### Screening films that contain zinc for a given value of electron affinity

The task is to find, among 10 films that contain zinc, a crystal whose electron affinity lies within 0.06 eV of 2.84 eV. Candidates are calculated one after the other with PBE+D3 in GPAW. The calculations start from structures that had been relaxed beforehand with PBEsol. The following table lists the band gap of each candidate, taken from earlier calculations.

| candidate | crystal structure | film | band gap (eV) |
|---|---|---|---|
| Zn2TeS(11-20) | P3m1 | 8.1 Å | 2.0 |
| ZnSnSbAs(110) | – | 9 Å, As at the surface | 0.3 |
| ZnSnP2(110) | I-42d | 7.9 Å | 0.7 |
| Zn2TeSe(11-20) | P3m1 | 6.2 Å | 2.2 |
| ZnCl2(110) | I-42d | 5.8 Å | 4.4 |
| Zn3TeSe2(110) | – | 12 Å, Te at the surface | 1.5 |
| ZnS(11-20) | wurtzite | 3.8 Å | 3.4 |
| ZnGeAsP(11-20) | R3m | 7.8 Å | 0.4 |
| ZnSiN2(11-20) | P3m1 | 9.1 Å | 1.1 |
| CdZnS2(11-20) | P3m1 | 9.8 Å | 2.0 |

Since earlier results for films that contain zinc show that those with a larger band gap mostly have a smaller electron affinity, the band gap of each candidate offered a guide to where its electron affinity would lie. Starting with ZnSnSbAs(110), the calculation gives 4.41 eV. This is too high, so a crystal with a larger band gap is next: ZnS(11-20), whose band gap is 3.4 eV. It gives 2.88 eV. This crystal is the one that was looked for, and the search ends after two runs.